## Search for a given minimum direct gap in films with (10-10) faces that contain selenium

Aim: among 11 films with (10-10) faces that contain selenium, find one with a minimum direct gap of 1.46 eV, within 0.03 eV. Candidates are calculated one by one with PBE in VASP 6.6.1. From earlier calculations, the candidates have the following mean nearest-neighbour distances:

| candidate | crystal structure | film | mean nearest-neighbour distance (Å) |
|---|---|---|---|
| MgZnSe2(10-10) | P6_3mc | 3.6 Å | 2.4275 |
| Zn4SeS3(10-10) | – | 13 Å, Se at the surface | 2.3479 |
| Zn3Te2Se(10-10) | – | 11 Å, Se at the surface | 2.5427 |
| MgCdSe2(10-10) | P6_3mc | 7.5 Å | 2.5432 |
| Cd3Te2Se(10-10) | – | 12 Å, Se at the surface | 2.7378 |
| Pb3Te2Se(10-10) | P-3m1 | 15.8 Å | 3.0509 |
| Zn3SeS2(10-10) | – | 10 Å, Se at the surface | 2.3455 |
| CdPbSeS(10-10) | P6_3mc | 7.1 Å | 2.6648 |
| Pb4SeS3(10-10) | R-3m | 3.7 Å | 2.6845 |
| ZnSe(10-10) | wurtzite | 7.0 Å | 2.4057 |
| MgCd2Se3(10-10) | P6_3mc | 11.3 Å | 2.5977 |

Since a larger mean nearest-neighbour distance has mostly meant a smaller minimum direct gap for films with (10-10) faces that contain selenium in earlier results, the next candidate is picked by its mean nearest-neighbour distance.

Cd3Te2Se(10-10) comes first. Its minimum direct gap is 1.08 eV. Since the result falls short of the target, the next candidate is chosen with a smaller mean nearest-neighbour distance. This is MgCd2Se3(10-10), with a mean nearest-neighbour distance of 2.5977 Å, and its calculation yields 1.44 eV. The result meets the target of 1.46 eV, which ends the search with this crystal.